# CaS (rock salt): adjusting pressure to reach a chosen band gap

We look for the pressure that gives CaS (rock salt) a band gap of 2.14 eV, to within 0.01 eV, using PBE+D3(BJ) in CP2K. We can run the calculations only at 0, 1.5, 3 and 6 GPa.

Starting point 0 GPa. Result: 2.26 eV. Since the first run already uses an extreme setting and its value is too high, the search can only move one way. 1.5 GPa is next and gives 2.20 eV. We fit a straight line to the last two runs, which hits the target near 3.0 GPa. The run at 3 GPa, closest to that, gives 2.14 eV. The result falls within the tolerance, and the search ends.